Biaxial strain in the (100) plane required for a given mean nearest-neighbour distance of BaTiO3 (Amm2)

This section determines the biaxial strain in the (100) plane required for BaTiO3 (Amm2) to reach a mean nearest-neighbour distance of 2.055 Å within 0.002 Å. All runs were performed in VASP at the PBEsol level. Only the settings -2, -1, 0, +1 and +2 % can be used for the runs.

The search was started at -1 %, where a value of 2.079 Å was obtained.

Being above the target, this value calls for a second run to show which way to go. At 0 %, 2.071 Å was obtained.

From a straight line through the last two points, the target is expected at approximately +2.0 %, so the nearest available setting, +2 %, was used next, giving 2.056 Å.

With this result inside the tolerance, the search was concluded after three runs.